# Tuning the minimum optical phonon frequency of AlN (wurtzite) by strain along [0001] under uniaxial stress

The minimum optical phonon frequency of AlN (wurtzite) is to reach 230.44 cm⁻¹, within 0.50 cm⁻¹, by a suitable choice of strain along [0001] under uniaxial stress. Calculations with PBE in GPAW 26.7.0 find it. The available settings are limited to -2, -1, 0, +1 and +2 %.

Start at 0 %: the result is 235.02 cm⁻¹. Too high. A single run does not tell the direction, so we try +2 % as well and get 230.65 cm⁻¹. This matches 230.44 cm⁻¹ within the tolerance, which ends the search.